The following runs, performed with PBE+D3 in CP2K 2026.2, seek the biaxial strain in the (0001) plane that brings the density of Si3N4 (P6_3/m) to 3.103 g/cm³, with a tolerance of 0.008 g/cm³. Calculations are available only at the following settings: -1.5, -0.75, 0, +0.75 and +1.5 %.

The first run, at 0 %, gives 3.156 g/cm³. So far the result is too high. It is known that stretching a crystal usually lowers its density. The search therefore moves to +0.75 %, which yields 3.118 g/cm³.

The last step moved the value in the right direction but not far enough, so the next run is made further on, at +1.5 %. It gives 3.080 g/cm³. Between the neighbouring settings +0.75 % and +1.5 % the result passes the target of 3.103 g/cm³, but neither setting comes within the tolerance. The setting +0.75 % gives the closest value, 3.118 g/cm³. Interpolating linearly, the target would be reached at roughly +1.05 %.